The aim was to find the thickness of a film with (100) faces that brings the electron affinity of SnO2 (P4_2/mnm) to 6.32 eV, within 0.02 eV. The calculations used HSE06@PBE in GPAW 26.7.0. The geometries come from an earlier relaxation with PBEsol. No setting other than 4.8, 7.2, 9.5 and 11.9 Å is accessible to the calculations.

The initial run at 4.8 Å resulted in 6.07 eV.
Starting at the limit of the range, the first run gave too low a value. The remaining settings all lie on one side of it. Of these, 7.2 Å comes next. Its run gives 6.21 eV.
The last step went the right way but not far enough, so the next run was at 9.5 Å, further on. It gave 6.32 eV.
The run at 9.5 Å gave 6.32 eV, which meets the target of 6.32 eV. The search took three runs.